# Finding a target minimum direct gap for Zn6Cd2SeS7 (P3m1) by varying the biaxial strain in the (0001) plane

Our question is simple to state: what biaxial strain in the (0001) plane brings the minimum direct gap of Zn6Cd2SeS7 (P3m1) to 1.26 eV, to within 0.01 eV? Calculations with PBEsol in Quantum ESPRESSO will tell us. Runs are available at -1.6, 0, +0.8 and +1.6 % and at no other settings.

We start at +1.6 % and get 1.32 eV. The value from the first run, made at the end of the range, is too high. The remaining settings all lie on one side, so +0.8 % comes next. It yields 1.30 eV. We moved in the right direction, just not far enough. At 0 % we get 1.26 eV. This lies within the tolerance, so we are done.